At what share of Zn replaced by Cd is the density of ZnO (rock salt) equal to 7.0 g/cm³, within 0.1 g/cm³? r2SCAN calculations in the unnamed code give the answer. The available settings are 0, 25, 50, 75 and 100 %, and no others can be run.

First run: 75 %, result 7.9 g/cm³. The result is too high, and a single run cannot tell which way to move. At 50 % it is 7.5 g/cm³.

A straight line through the two latest runs points to about 19 %. The run at 25 %, closest to it, gives 7.2 g/cm³. The last two results, joined by a straight line, hit the target at about 8 %. A run at 0 %, the nearest setting, gives 7.0 g/cm³. This is within the tolerance of the target, so the search ends.